The search covers 11 crystals of space group Fd-3m, looking for one with a density of 7.36 g/cm³, within 0.20 g/cm³. Each candidate is calculated separately with SevenNet-l3i5+D3(BJ) in SevenNet. For each candidate, the table below gives its mean atomic mass, which is known beforehand.

| candidate | mean atomic mass (u) |
|---|---|
| Zr3N4 | 47.1 |
| Bi2O3 | 93.2 |
| ScInN2 | 46.9 |
| Sn3N4 | 58.9 |
| Ge3N4 | 39.1 |
| Hf3N4 | 84.5 |
| As2O3 | 39.6 |
| Sn2Bi2O7 | 69.8 |
| Si3N4 | 20.0 |
| P2O3 | 22.0 |
| Ge2Bi2O7 | 61.4 |

Earlier results for crystals of space group Fd-3m show that those with a higher mean atomic mass mostly have a higher density. This guides the choice of the next candidate.

1. The search starts with Bi2O3, whose density turns out to be 8.88 g/cm³.
2. The result lies above the target. We move to a crystal with a lower mean atomic mass, Hf3N4 (84.5 u), and get 10.73 g/cm³.
3. Contrary to the rule of thumb, Hf3N4 lands further from the target, a sign that mean atomic mass alone does not decide the outcome. We go on. Since the result is too high, the search turns to Sn3N4, whose mean atomic mass is lower at 58.9 u. Its result is 7.32 g/cm³.

This is the crystal the search was looking for, found after three runs.